## A survey of crystals of space group Cm that contain selenium for a prescribed effective hole mass

To find a crystal with an effective hole mass of 0.379 mₑ, within 0.020 mₑ, among 15 crystals of space group Cm that contain selenium, the candidates are calculated successively with r2SCAN in VASP. Earlier calculations provide the band gap for every candidate, as given in the following table.

| candidate | band gap (eV) |
|---|---|
| Cd2Pb3Te3Se2 | 1.212 |
| Ge4Te3Se | 0.452 |
| Cd5Se2S3 | 1.254 |
| Zn2BeHg3Se6 | 0.370 |
| MgZn2CdSeS3 | 2.302 |
| Cd4TeSeS2 | 0.870 |
| MgCd4HgSeS5 | 1.427 |
| ZnPb3Se2S2 | 1.207 |
| Cd2Pb3Te4Se | 0.306 |
| Mg2Zn3CdTe2Se4 | 1.294 |
| CdHg3Pb2Te4Se2 | 0.834 |
| CdHgPbTe2Se | 0.891 |
| Cd3HgSe2S2 | 0.757 |
| Sc2Sn2Se5 | 0.728 |
| Mg3CdSe4 | 2.554 |

Previous results for crystals of space group Cm that contain selenium indicate that the effective hole mass is mostly larger where the band gap is larger. This relation informs the selection. MgCd4HgSeS5 is calculated first and gives 0.424 mₑ. This result is too high, so a crystal with a smaller band gap is taken next: Cd5Se2S3, with a band gap of 1.254 eV. It gives 0.320 mₑ. A linear estimate from the last two results suggests a band gap of roughly 1.352 eV. Among the candidates left, Mg2Zn3CdTe2Se4 (1.294 eV) is nearest, and its calculation yields 0.386 mₑ. With this value, the crystal meets the target of 0.379 mₑ and the search is complete after three runs.